The target is a minimum optical phonon frequency of 96.03 cm⁻¹, within 2.00 cm⁻¹, among 10 crystals of space group Cm. Each candidate is calculated in turn with MACE-MPA-0+D3(BJ), using MACE.

For every candidate the mean atomic mass is already available:

```
candidate   mean atomic mass (u)
Y2SiGeO7                    35.5
ZrHf2Se4S2                  92.0
ScAl2InS6                   40.6
Hf4Se7S                    108.2
Cd4HgSe5                   104.5
In2GeSnO7                   48.5
Hf2SeS3                     88.7
Cd4HgTe5                   128.8
Ga2TeSe                     86.5
Cd4HgS5                     81.1
```

Within crystals of space group Cm, earlier results link a higher mean atomic mass to a lower minimum optical phonon frequency in most cases, which guides the choice of candidates.

The search opens with ZrHf2Se4S2, whose minimum optical phonon frequency comes out as 50.26 cm⁻¹. Since the result falls short of the target, Y2SiGeO7 follows, its mean atomic mass being lower at 35.5 u. The result is 95.62 cm⁻¹. The search ends here, since this crystal meets the target of 96.03 cm⁻¹.